Searching crystals that contain phosphorus for a target maximum zone-centre phonon frequency without LO shift

Which of 14 crystals that contain phosphorus has a maximum zone-centre phonon frequency without LO shift of 391.59 cm⁻¹, within 6.00 cm⁻¹? We calculate the maximum zone-centre phonon frequency without LO shift for one candidate at a time, with AM05 in SIESTA 5.4.2.

For each candidate, earlier calculations provide the volume per atom. We list these values below.

| candidate | volume per atom (Å³) |
|---|---|
| RbMg4As2P (P4/mmm) | 25.6 |
| In2SbP (P-4m2) | 30.5 |
| Al2SbP (P-4m2) | 24.9 |
| CaPd2P2 (I4/mmm) | 16.3 |
| GaInP2 (R3m) | 23.2 |
| Li3LaBiP (P3m1) | 20.7 |
| LaPd2P2 (I4/mmm) | 17.2 |
| MgSiP2 (P3m1) | 21.6 |
| Ta2SbPS2 (Cm) | 18.6 |
| Ga2SbP (P-4m2) | 24.7 |
| CsMg4As2P (P4/mmm) | 26.4 |
| MgZnPI (P3m1) | 28.1 |
| YGaP2 (P-4m2) | 25.4 |
| In4AsP3 (P-4m2) | 26.6 |

For crystals that contain phosphorus, earlier results link the two properties: when the volume per atom is larger, the maximum zone-centre phonon frequency without LO shift is mostly lower. We choose candidates with this in mind. We start with In4AsP3. The result is 323.25 cm⁻¹. We need a higher value, so we move to a smaller volume per atom. GaInP2 has 23.2 Å³ and gives 351.10 cm⁻¹. Fit a straight line to the last two results. The target sits at a volume per atom of about 18.3 Å³. Ta2SbPS2, with 18.6 Å³, is the best match left and yields 393.11 cm⁻¹. This is within the tolerance of the target, and the search stops after three runs.